Which of 11 crystals of space group Imm2 that contain phosphorus has a minimum direct gap of 0.703 eV, within 0.050 eV? Candidates are calculated one at a time with PBE in CP2K. All structures used here had previously been relaxed with PBEsol. The mean atomic mass of each candidate is already known and is listed below.

| candidate | mean atomic mass (u) |
|---|---|
| Ga2InAsP2 | 65.19 |
| Al2In3P5 | 55.33 |
| Sn2Pb4P2O13 | 63.63 |
| AlGa2AsP2 | 50.55 |
| AlIn2SbP2 | 73.39 |
| Al5As2P3 | 37.77 |
| Al2GaAsP2 | 43.43 |
| In5As2P3 | 81.69 |
| Al2In5As6P | 79.18 |
| Ga2InAs2P | 72.51 |
| Ga3P2N | 47.52 |

The choice was guided by earlier results for crystals of space group Imm2 that contain phosphorus, in which a higher mean atomic mass mostly comes with a smaller minimum direct gap.

1. The search begins with AlGa2AsP2, which gives 1.609 eV.
2. The result is too high, so a crystal with a higher mean atomic mass is chosen next: AlIn2SbP2, with 73.39 u. It gives 0.349 eV.
3. A straight line through the last two results puts the target at a mean atomic mass of about 66.97 u. Of the candidates left, Ga2InAsP2 comes nearest, with 65.19 u, and it gives 0.699 eV.

The search ends here, as this crystal fits the target. In total, three runs were made.